Finding the biaxial strain in the (0001) plane that gives BaSrO2 (R-3m) the wanted volume per atom

At what biaxial strain in the (0001) plane does BaSrO2 (R-3m) reach a volume per atom of 18.351 Å³, within 0.060 Å³? To find out, I run calculations with rigid-ion Morse in LAMMPS. The setup allows runs at -4.5, -3, -1.5 and 0 %, with no settings in between or beyond these.

The first run, at 0 %, gives 18.801 Å³. The value so far is too high. Since stretching a crystal usually gives it more volume, the next run moves to -3 %, which gives 18.227 Å³. The target lies between the results at -3 % and 0 %, so the next run is at -1.5 %, between them. It gives 18.523 Å³. No setting reaches the target of 18.351 Å³ within the tolerance. The neighbouring settings -3 % and -1.5 % give results on either side of it, but neither is close enough. The closest is -3 %, with 18.227 Å³. A straight line between the two results reaches the target at about -2.4 %.